The task is to find the pressure at which Al5AgS8 (F-43m) has a change in volume per atom of -8.220 %, to within 0.400 %. The calculations use PBE in VASP. Only the settings 3, 6, 9 and 12 GPa are available for runs.

At 3 GPa, the first calculation yields -3.295 %. The first result, taken at an end of the range, was too high. This leaves only one direction open. Running with 9 GPa gives -8.486 %. The deviation from the target of -8.220 % is within the tolerance, so no further runs are needed. An interpolation between the runs places exactly -8.220 % at about 8.69 GPa.